The target is a minimum direct gap of 1.1 eV, within 0.1 eV. The candidates are 10 crystals of three elements. One candidate at a time is calculated with PBEsol+D3(BJ) in SIESTA 5.4.2. Relaxation of the structures was done separately, with PBE. For each candidate, the mean atomic mass is known in advance:

| candidate | structure | mean atomic mass (u) |
|---|---|---|
| Mg7Te6Se | R-3m | 72.48 |
| Si3Ge3N8 | Pm | 29.59 |
| SiGeO4 | P2_1 | 27.45 |
| Mg2SeS | R3m | 39.91 |
| Zn3SiO5 | P4/nmm | 33.80 |
| Si7SnC8 | R3m | 25.71 |
| MgPbO2 | P4/nmm | 65.88 |
| B2SbAs | P3m1 | 54.58 |
| AlInAs2 | R3m | 72.91 |
| Si5GeN8 | I-4 | 23.22 |

For crystals of three elements, the mean atomic mass and the minimum direct gap tend to move in opposite directions. A higher mean atomic mass usually means a smaller minimum direct gap. The search uses this pattern.

For Si3Ge3N8, the first candidate, the minimum direct gap is 3.2 eV. The value is too high. The search moves to a higher mean atomic mass. For MgPbO2, with 65.88 u, the result is 1.8 eV. The target is lower. Hence AlInAs2 is tried, whose mean atomic mass is higher at 72.91 u. Its value is 0.4 eV. The linear estimate from the last two results is a mean atomic mass of roughly 69.39 u. Mg7Te6Se, with 72.48 u, is the closest of those left, and its result is 1.1 eV. This is the crystal sought. The search stops after four runs.